Calculations with PBE (unnamed code) are used to find the thickness of a film with (100) faces that brings the mean nearest-neighbour distance of HfGeO4 (Cmmm) to 1.8991 Å, within 0.0020 Å. Calculations are available only at the following settings: 6.6, 9.9, 13.2 and 16.5 Å.

At 9.9 Å, the initial calculation yields 1.9217 Å.
Since the value is too high and its dependence on the setting is unknown, a second point at 16.5 Å is calculated: 1.9320 Å.
Since the previous step increased the deviation, the next setting is 6.6 Å, on the other side, with 1.8984 Å.
The target of 1.8991 Å is thus reached within tolerance after three runs.

For reference, the full set of runs is tabulated below in order of execution.

| thickness (Å) | mean nearest-neighbour distance (Å) |
|---|---|
| 9.9 | 1.9217 |
| 16.5 | 1.9320 |
| 6.6 | 1.8984 |